Which of 15 crystals that contain oxygen has a Young's modulus of 198 GPa, within 8 GPa? To find out, the Young's modulus is calculated for one candidate at a time with MACE-MPA-0 in MACE 0.3.16.

From earlier calculations, we know the formation energy of each candidate. The values are collected in the table below.

```json
[
  {"candidate": "ZrPbSeO2 (P4/mmm)", "formation energy (eV/atom)": -1.924},
  {"candidate": "LiMgOs2O6 (R32)", "formation energy (eV/atom)": -1.534},
  {"candidate": "Ba2CaGe4PbO12 (I4/mmm)", "formation energy (eV/atom)": -2.037},
  {"candidate": "BaSrTiPbO6 (F-43m)", "formation energy (eV/atom)": -2.515},
  {"candidate": "Rb8SiGeO8 (P1)", "formation energy (eV/atom)": -1.888},
  {"candidate": "TaPb2BiO6 (Pmna)", "formation energy (eV/atom)": -1.815},
  {"candidate": "InCu7O4 (C2/m)", "formation energy (eV/atom)": -0.510},
  {"candidate": "Sc3InO6 (R-3)", "formation energy (eV/atom)": -3.174},
  {"candidate": "BaPO3 (P2_1/c)", "formation energy (eV/atom)": -2.791},
  {"candidate": "In2CdGeO6 (P-6m2)", "formation energy (eV/atom)": -1.454},
  {"candidate": "Sr3Ga2O6 (I4/mmm)", "formation energy (eV/atom)": -2.547},
  {"candidate": "Zr3HfO8 (Immm)", "formation energy (eV/atom)": -3.539},
  {"candidate": "Rb3K3Ag2O2 (P4mm)", "formation energy (eV/atom)": -0.604},
  {"candidate": "Mg6ZnCdO8 (C2/m)", "formation energy (eV/atom)": -2.418},
  {"candidate": "SrLi8MgB4O12 (P2/m)", "formation energy (eV/atom)": -2.517}
]
```

Among crystals that contain oxygen, a higher formation energy has mostly gone together with a lower Young's modulus in earlier results, and the search uses this to decide which candidate to try. Our first calculation is for LiMgOs2O6, and it returns a Young's modulus of 148 GPa. That result is too low, so a crystal with a lower formation energy comes next: ZrPbSeO2, whose formation energy is -1.924 eV/atom. It gives 118 GPa. Contrary to the rule of thumb, ZrPbSeO2 takes us further from the target. The formation energy evidently does not decide everything, and we carry on. Since the value lies below the target, we turn to a crystal with a lower formation energy, namely BaPO3 with -2.791 eV/atom, and obtain 41 GPa. BaPO3 brings the value further from the target, contrary to the guide. The formation energy is therefore not all that counts, and the search continues. Being below the target, the result points toward a lower formation energy, so we calculate Zr3HfO8 (-3.539 eV/atom) and find 235 GPa. From the last two points, a straight line reaches the target at a formation energy of about -3.396 eV/atom. We therefore calculate Sc3InO6, whose formation energy of -3.174 eV/atom is closest, and obtain 197 GPa. With that, the search is over, since this crystal matches the target within the tolerance after five runs.